# Search for the thickness of a film with (110) faces at which ThSiO4 (I4_1/amd) reaches a given minimum direct gap

The search looks for the thickness of a film with (110) faces that brings the minimum direct gap of ThSiO4 (I4_1/amd) to 4.106 eV within 0.020 eV, using PBEsol calculations in the unnamed code. Runs are possible only at 5, 7.6, 10.1 and 12.6 Å.

Starting at 5 Å, the result is 3.875 eV. The first run used an end of the available range and gave a value below the target. Only settings on one side remain, so 10.1 Å is run next. It gives 4.239 eV. Next run at 7.6 Å, between 5 Å and 10.1 Å, which bracket the target. It gives 4.115 eV. That is close enough to 4.106 eV, and no further runs are made.